Task: among 16 films that contain lithium, find one with a surface energy of 1.228 J/m², within 0.050 J/m². The surface energy is calculated one candidate at a time with r2SCAN in VASP 6.6.1. The mean nearest-neighbour distance of every candidate is known from earlier calculations and listed below.

| candidate | crystal structure | film | mean nearest-neighbour distance (Å) |
|---|---|---|---|
| LiBi(110) | P4/mmm | 7.1 Å | 3.1605 |
| Li5AlO4(010) | Pmmn | 12.8 Å | 1.8260 |
| Li2Se(110) | antifluorite | 17.0 Å | 2.5561 |
| Li2InNi(110) | F-43m | 10.8 Å | 2.5797 |
| LiCoAs(001) | P4/nmm | 12.1 Å | 2.4396 |
| LiPd2Sn(110) | Heusler | 4.4 Å | 2.6803 |
| LiCdPtSn(110) | F-43m | 9.2 Å | 2.7690 |
| LiInSe2(010) | Pna2_1 | 4.2 Å | 2.4836 |
| LiInO2(110) | I4_1/amd | 7.7 Å | 2.0373 |
| CsLiS(11-20) | P6_3/mmc | 4.3 Å | 2.6030 |
| Li2TiO3(010) | C2/c | 4.3 Å | 1.9010 |
| LiMgPdSn(110) | F-43m | 9.1 Å | 2.7155 |
| Li2CdGe(110) | Heusler | 6.7 Å | 2.6864 |
| CaLi2SiO4(100) | I-42m | 12.6 Å | 1.7928 |
| CaLiN(010) | Pnma | 7.3 Å | 2.0650 |
| Li2O(111) | antifluorite | 5.3 Å | 1.9708 |

Earlier results for films that contain lithium show that a larger mean nearest-neighbour distance mostly goes with a lower surface energy. This guides the choice.

LiCoAs(001) comes first, with a surface energy of 0.424 J/m². To bring the value up, the next candidate has a smaller mean nearest-neighbour distance: Li5AlO4(010) (1.8260 Å). It returns 1.145 J/m². Too low. A crystal with a smaller mean nearest-neighbour distance comes next: CaLi2SiO4(100), at 1.7928 Å. It gives 1.196 J/m². That matches 1.228 J/m² within the tolerance, so this is the crystal.